## Adjusting biaxial strain in the (001) plane to reach a chosen band gap in CsCl (rock salt)

The question addressed is which biaxial strain in the (001) plane gives CsCl (rock salt) a band gap of 4.913 eV to within 0.004 eV. The answer comes from a series of PBEsol calculations in Quantum ESPRESSO. No runs can be made between the listed settings, which are -2, -1, 0, +1 and +2 %.

The first run, at 0 %, gives 4.898 eV. As the result is too low and the direction of change is not yet known, the workflow tries +2 % next and obtains 4.780 eV. Since the last change moved the value away from the target, the setting is taken to the other side, to −1 %. The result there is 4.913 eV. This result lies within the tolerance around the target of 4.913 eV, so the search stops here after three runs.